The task is to find the biaxial strain in the (001) plane at which the in-plane stress of Sc2InN3 (Immm) reaches 4.435 GPa, within 0.900 GPa. RPBE calculations in SIESTA provide the answer. The available runs cover -2.4, -1.2, +1.2 and +2.4 % and no settings in between.

The search begins at +2.4 %, which gives 8.457 GPa. The current result is too high, and more stretching needs more tensile stress. The search therefore tries +1.2 % next and obtains 4.420 GPa. This is close enough to 4.435 GPa to meet the tolerance, so no further runs follow.